**Finding the biaxial strain in the (0001) plane at which ZnTe (wurtzite) has a desired density**

To establish the biaxial strain in the (0001) plane at which the density of ZnTe (wurtzite) equaled 5.61 g/cm³ to within 0.01 g/cm³, a series of Stillinger-Weber calculations was run in LAMMPS. Only the settings -0.5, 0, +0.5 and +1 % were available for the calculations.

The search began at 0 %, which gave 5.64 g/cm³.

The result was too high, so the next setting was taken on the side indicated by the relation that stretching a crystal usually lowers its density. +0.5 % was then calculated, giving 5.61 g/cm³. The target of 5.61 g/cm³ was thus met within the tolerance, and no further runs were made.